Among 8 crystals that contain germanium, the one with a band gap of 0.6 eV, within 0.1 eV, is sought. Candidates are calculated one after another with RPBE, using Quantum ESPRESSO. The structures used here had been relaxed previously with a separate method, PBEsol.

The mean atomic mass of each candidate is already known and is listed below.

```json
[
  {"candidate": "Pd2SiGe", "structure": "Pmc2_1", "mean atomic mass (u)": 78},
  {"candidate": "Co3MoGe4", "structure": "R3", "mean atomic mass (u)": 70},
  {"candidate": "SrAl2Ge2", "structure": "P-3m1", "mean atomic mass (u)": 57},
  {"candidate": "Si3GeC4", "structure": "Pmm2", "mean atomic mass (u)": 26},
  {"candidate": "Ge2SiN4", "structure": "spinel", "mean atomic mass (u)": 33},
  {"candidate": "Si3Ge", "structure": "R3m", "mean atomic mass (u)": 39},
  {"candidate": "Si3Ge3N8", "structure": "P-6", "mean atomic mass (u)": 30},
  {"candidate": "ZrTiSi2Ge2", "structure": "C2", "mean atomic mass (u)": 57}
]
```

Earlier results for crystals that contain germanium show that a higher mean atomic mass mostly goes with a smaller band gap. This tendency guided the choice of candidates. Pd2SiGe is calculated first and gives 0.0 eV. The value falls short of the target. The next candidate therefore has a lower mean atomic mass: Co3MoGe4, at 70 u, which gives 0.0 eV. To raise the result, a candidate with a lower mean atomic mass is selected: ZrTiSi2Ge2 (57 u), giving 0.0 eV. This result is too low, so a crystal with a lower mean atomic mass is taken next: Si3Ge, with 39 u. It gives 0.6 eV. As the result lies within the tolerance, the search ended with this crystal.